For AlH3 (Pnnm), the biaxial strain in the (010) plane is changed until the minimum direct gap comes to 3.28 eV, within 0.02 eV. Method: PBEsol. Program: ABINIT. Runs are available only at -4.5, -3, -1.5 and 0 %.

Run 1 at 0 % gives 3.15 eV. The first run sat at an extreme setting and came out too low. That leaves settings on one side only. -3 % is next. It gives 3.38 eV. A straight line through the last two runs reaches the target at about -1.7 %. The nearest setting available is -1.5 %. It gives 3.27 eV. This is within the tolerance. The search ends.